A screen of crystals of space group P3m1 that contain phosphorus for a given basal-plane lattice thermal conductivity at 300 K

The aim is to find, among 12 crystals of space group P3m1 that contain phosphorus, one with a basal-plane lattice thermal conductivity at 300 K of 13.3 W/(m K) (tolerance 2.0 W/(m K)). Candidates are calculated one by one using r2SCAN in the unnamed plane-wave code. For reference, the mean atomic mass of every candidate is given below.

| candidate | mean atomic mass (u) |
|---|---|
| Al3Ga2InP6 | 43 |
| Ga3SbAsP | 73 |
| AlIn5As3P3 | 77 |
| Ga6SbAs3P2 | 69 |
| AlGa5As2P4 | 54 |
| AlGaBiP | 84 |
| In6Sb2AsP3 | 92 |
| B3SbAsP | 43 |
| Al6SbAs4P | 51 |
| Ga2InAs2P | 73 |
| Al2GaInP4 | 45 |
| Al6As5P | 47 |

Earlier results for crystals of space group P3m1 that contain phosphorus show that those with a higher mean atomic mass mostly have a lower basal-plane lattice thermal conductivity at 300 K, and this guided the choice of candidates. Al6SbAs4P is calculated first and gives 48.0 W/(m K). The value is above the target, so Ga6SbAs3P2 is chosen for its higher mean atomic mass of 69 u. Its result is 28.0 W/(m K). On a linear estimate the target corresponds to a mean atomic mass of about 82 u. Among those left, AlGaBiP lies closest with 84 u. Its result is 19.9 W/(m K). With the result too high, the next choice is In6Sb2AsP3, which has a higher mean atomic mass (92 u). The calculation gives 12.5 W/(m K). The search ends with this crystal, whose result is within the tolerance.